At which thickness of a film with (100) faces does the density of states near the Fermi level of AlNi (C2/m) come to 0.595 states/eV per atom, within 0.007 states/eV per atom? Calculations with PBEsol, carried out in GPAW 26.7.0, are used to answer this. The settings for which runs can be made are limited to 5.3, 10.7, 16 and 21.4 Å. Values between or beyond these cannot be calculated.

The first run, at 16 Å, gives 0.576 states/eV per atom.

As the value falls short of the target and one point gives no direction, a second calculation is carried out at 5.3 Å. It yields 0.707 states/eV per atom.

The target lies between the results at 5.3 Å and 16 Å, so the next run is made at 10.7 Å, which lies between them. It gives 0.595 states/eV per atom.

The result agrees with the target of 0.595 states/eV per atom within the tolerance, so the search is complete after three runs.